Among 11 crystals with the antifluorite structure, one with a product of resistivity and mean free path of 6.580 ×10⁻¹⁶ Ω m², within 0.100 ×10⁻¹⁶ Ω m², is sought. Each candidate gets a separate PBEsol calculation in the unnamed plane-wave code. The table lists the volume per atom for each candidate, taken from earlier calculations.

```
candidate  volume per atom (Å³)
In2Cd                     26.38
Ir2P                      14.12
In2Pt                     21.58
Ir2N                      12.44
Mg2Zn                     21.76
Al2Au                     18.04
Ga2Au                     18.78
Ti2Co                     15.61
Ir2B                      12.28
Al2Cu                     15.65
Mg2Cd                     24.70
```

The choice draws on earlier results for crystals with the antifluorite structure: there, a larger volume per atom usually comes with a larger product of resistivity and mean free path.

The search starts with In2Pt, which gives 9.468 ×10⁻¹⁶ Ω m².

Above the target. Next is Ir2P, whose volume per atom is smaller at 14.12 Å³, giving 9.141 ×10⁻¹⁶ Ω m².

The value exceeds the target, which points to a smaller volume per atom. Ir2B, with 12.28 Å³, gives 3.501 ×10⁻¹⁶ Ω m².

A linear estimate gives a volume per atom of about 13.28 Å³ for the target. Among those left, Ir2N with 12.44 Å³ is closest, and its value is 6.628 ×10⁻¹⁶ Ω m².

This is the crystal the search was looking for.